At which biaxial strain in the (001) plane does the in-plane stress of BiCl3 (ReO3 type) reach -2.06 GPa, within 0.20 GPa? PBE calculations in VASP 6.6.1 answer this. The answer is limited to the computed settings, which are -2, -1, +1 and +2 %.

A first calculation at +1 % yields 0.87 GPa. The last result is too high. As more stretching needs more tensile stress, the next candidate is -1 %, whose run gives -0.98 GPa. A straight line through the last two runs reaches the target at about -2.2 %. The nearest available setting, -2 %, gives -2.10 GPa. This is within the tolerance of the target, and the search ends after three runs.